**A crystal with a wanted formation energy among crystals that contain titanium**

Among 12 crystals that contain titanium, we search for one with a formation energy of -1.2212 eV/atom within 0.0800 eV/atom, calculating each candidate separately with PBEsol in Quantum ESPRESSO. For each candidate, the mean nearest-neighbour distance from earlier calculations is listed here.

| candidate | mean nearest-neighbour distance (Å) |
|---|---|
| Zr3TiH8 (I4/mmm) | 1.973 |
| HfTi7N4 (Imm2) | 2.059 |
| Ti2SiSnO8 (I-4m2) | 1.809 |
| TiTaCN (R3m) | 2.149 |
| Ti4C3N (R-3m) | 2.121 |
| Mg2HfTiO6 (P4/mmm) | 2.097 |
| Ti4NbN5 (I4/mmm) | 2.088 |
| TiMoC2 (R-3m) | 2.146 |
| TiMoGe (P-62m) | 2.576 |
| TiAgPd2 (Heusler) | 2.708 |
| TiTaGe2 (Amm2) | 2.698 |
| Ti2Al2Cu2PtIr (P-4m2) | 2.616 |

Earlier results for crystals that contain titanium show that those with a larger mean nearest-neighbour distance mostly have a higher formation energy. This guides the choice of the next candidate. To start, we take Ti2SiSnO8, which gives -2.4245 eV/atom. Too low, then. Next is TiTaCN, whose mean nearest-neighbour distance of 2.149 Å is larger, and it yields -1.2382 eV/atom. Since this crystal meets the target, the search is complete after two runs.